Which of 13 crystals with the half-Heusler structure has a net spin moment per atom of 0.26 μB, within 0.04 μB? The net spin moment per atom is calculated with PBEsol in Quantum ESPRESSO 7.5, one candidate at a time. For every candidate, the density of states near the Fermi level is already available from previous calculations and is listed below.

```
candidate  DOS within 0.2 eV of the Fermi level (states/eV per atom)
VNiP                                                            0.88
MnAgSi                                                          0.24
MnAuSi                                                          0.20
MnHgSi                                                          0.48
MnPtSi                                                          0.36
VNiSi                                                           1.33
HfCoSi                                                          1.40
VNiAs                                                           0.93
TiVSi                                                           1.08
MnPdSb                                                          0.28
MnCoTe                                                          0.43
VPtSi                                                           0.80
MnCoSb                                                          0.54
```

The density of states near the Fermi level serves as a guide here, since earlier results for crystals with the half-Heusler structure show that a higher density of states near the Fermi level mostly comes with a smaller net spin moment per atom.

We start with MnPdSb and obtain 1.35 μB.

Above the target. Next is HfCoSi, whose density of states near the Fermi level is higher at 1.40 states/eV per atom, with a result of 0.27 μB.

This crystal is the one sought, and the search ends here.